# Which of the crystals that contain arsenic has the wanted isotopically pure lattice thermal conductivity at 300 K

The task is to find which of 11 crystals that contain arsenic has an isotopically pure lattice thermal conductivity at 300 K of 24.02 W/(m K), within 1.00 W/(m K). We calculate the isotopically pure lattice thermal conductivity at 300 K for one candidate at a time with PET-MAD-S 1.6 in UPET.

Earlier calculations give the transverse speed of sound for each of the candidates, as listed below.

| candidate | transverse speed of sound (km/s) |
|---|---|
| Al5Sb2As3 (Imm2) | 2.962 |
| Al2InAsP2 (P3m1) | 3.161 |
| In6SbAs3P2 (P3m1) | 2.195 |
| Al3Ga2As3P2 (R3m) | 3.340 |
| AlInAs2 (R3m) | 2.554 |
| Ga4SbAs3 (P-43m) | 2.672 |
| Al3InAs4 (P-43m) | 2.879 |
| Al3SbAsP (P3m1) | 3.185 |
| FeAs2 (Pnnm) | 3.955 |
| Al3Sb2As (Imm2) | 2.791 |
| Ga2InSb2As (I-4m2) | 2.240 |

We can use a trend from earlier results here. For crystals that contain arsenic, those with a higher transverse speed of sound mostly also have a higher isotopically pure lattice thermal conductivity at 300 K.

1. Our first candidate, Al3Sb2As, gives an isotopically pure lattice thermal conductivity at 300 K of 35.43 W/(m K).
2. We are above the target. The next crystal, In6SbAs3P2, has a lower transverse speed of sound (2.195 km/s) and gives 11.45 W/(m K).
3. From a straight line through the last two results, the target should sit at a transverse speed of sound of about 2.507 km/s. AlInAs2, with 2.554 km/s, is the nearest remaining candidate and gives 24.34 W/(m K).

That matches the target within the tolerance, and the search ends with this crystal.